**Which of the crystals of space group R3m reaches the wanted density of states near the Fermi level**

The question here is which of 10 crystals of space group R3m has a density of states near the Fermi level of 0.264 states/eV per atom, within 0.020 states/eV per atom. The density of states near the Fermi level was calculated with PBEsol in VASP, for one candidate at a time. The geometries entering these calculations come from a prior relaxation with LDA. Before the search, the mean atomic mass of each candidate was already available. It is listed below.

```
candidate  mean atomic mass (u)
Ge3Sn                        84
Hg2TeS                      140
Al4GeC2                      29
Co2Ni2Cu                     60
ZrVSiN                       46
ZrWSiN                       79
AlInSbN                      69
Ge3C                         57
In2GeS                       84
In2SiS                       72
```

Earlier results for crystals of space group R3m show that those with a higher mean atomic mass mostly have a lower density of states near the Fermi level. We use this to guide the choice of candidates.

We started with Ge3Sn, which gives 0.058 states/eV per atom. This is below the target, so we turned to AlInSbN, whose mean atomic mass of 69 u is lower. Its result is 0.251 states/eV per atom. The search is complete: this is the crystal being looked for.